# Search over share of Ti replaced by Ta for a wanted entropy at 298 K in TiB2 (P6/mmm)

Runs with PBEsol in VASP are to find the share of Ti replaced by Ta at which the entropy at 298 K of TiB2 (P6/mmm) is 8.93 J/(K·mol of atoms), within 0.30 J/(K·mol of atoms). The settings are limited to 0, 33.3, 66.7 and 100 %.

First run at 66.7 %: 12.90 J/(K·mol of atoms). The result is too high. To find the direction, a run at 100 % follows: 15.85 J/(K·mol of atoms). The last two points, joined by a straight line, give about 22 %. Closest available is 33.3 %, giving 10.87 J/(K·mol of atoms). A straight line through the last two runs reaches the target near 7 %. The nearest available setting is 0 %, which gives 8.97 J/(K·mol of atoms). This meets the target: 0 %, with 8.97 J/(K·mol of atoms), after four runs.